# Density among crystals that contain oxygen

Search among 11 crystals that contain oxygen for a density of 11.0 g/cm³, within 0.3 g/cm³. Each density is calculated separately, with PBE in VASP. The mean atomic mass of each candidate is already known:

```json
[
  {"candidate": "Ta2PbO3", "structure": "P-6m2", "mean atomic mass (u)": 103},
  {"candidate": "MgZn5O6", "structure": "C2", "mean atomic mass (u)": 37},
  {"candidate": "HfO2", "structure": "P1", "mean atomic mass (u)": 70},
  {"candidate": "Cd2TeO", "structure": "P6/mmm", "mean atomic mass (u)": 92},
  {"candidate": "Bi6O", "structure": "P4/mmm", "mean atomic mass (u)": 181},
  {"candidate": "BaO3", "structure": "Cmmm", "mean atomic mass (u)": 46},
  {"candidate": "InGe2O2", "structure": "P4/mmm", "mean atomic mass (u)": 58},
  {"candidate": "TiO", "structure": "C2/m", "mean atomic mass (u)": 32},
  {"candidate": "CaO", "structure": "NiAs type", "mean atomic mass (u)": 28},
  {"candidate": "Y2CdO4", "structure": "P3m1", "mean atomic mass (u)": 51},
  {"candidate": "Zn2SnO", "structure": "P-6m2", "mean atomic mass (u)": 66}
]
```

Among crystals that contain oxygen, earlier results link the two properties. When the mean atomic mass is higher, the density is mostly higher. The choice follows this.

Start with Ta2PbO3. Result: 7.1 g/cm³. Since the result is too low, the next candidate has a higher mean atomic mass. This is Bi6O, with 181 u. Its result: 10.9 g/cm³. The tolerance is met, so this is the crystal we wanted.